Runs with PBEsol in Quantum ESPRESSO 7.5 are to find the thickness of a film with (0001) faces at which the minimum direct gap of Ga2O3 (R-3c) is 2.83 eV, within 0.01 eV. Only 6.7, 9, 11.2 and 13.4 Å are available as settings.

First run at 6.7 Å: 3.20 eV.

Value too high at the extreme setting of the first run. That leaves settings on one side only. Next: 9 Å, giving 2.96 eV.

Not yet there, so further on to 11.2 Å: 2.86 eV.

The last step helped but fell short, so 13.4 Å is next, giving 2.84 eV.

The target of 2.83 eV is met within tolerance, so the search stops here.